Here are 12 crystals of space group Cm. We want one whose band gap comes to 1.625 eV, within 0.100 eV. Candidates are calculated one after another with HSE06+D3(BJ) in the unnamed plane-wave code. Before these calculations, the structures had already been relaxed with PBE. Before any calculation, the mean atomic mass of every candidate is at hand:

```
candidate    mean atomic mass (u)
LaYTa2S8                       71
Al2GaInAsP3                    51
AlGaIn2AsP3                    62
Al3GaAsP3                      40
Y2TaPO8                        43
ZrHfSiGeO8                     42
LaLuTa2S8                      78
TaBi2PO8                       63
GaIn3AsP3                      73
Lu2TaPO8                       57
LaScTa2S8                      67
HfSiGeSnO8                     44
```

For crystals of space group Cm, the mean atomic mass and the band gap tend to move in opposite directions. Earlier results show that a higher mean atomic mass mostly means a smaller band gap. The search follows that hint.

The first calculation is for Y2TaPO8. It yields 4.311 eV. This is above the target. A candidate with a higher mean atomic mass should help, and LaYTa2S8 has one, at 71 u. Its result is 0.983 eV. The last two results define a straight line. It reaches the target at a mean atomic mass of roughly 66 u. LaScTa2S8, at 67 u, is the nearest candidate left, and it gives 1.491 eV. Drawing a straight line through the last two results suggests a mean atomic mass of about 66 u. Next is TaBi2PO8, which comes nearest with 63 u. It returns 4.152 eV. Here the search comes to an end. The results and the guiding rule suggest that the mean atomic mass of the wanted crystal lies between 63 u and 67 u. Every untried candidate lies outside that range. The best result, 1.491 eV, belonged to LaScTa2S8. That closes the search after four runs.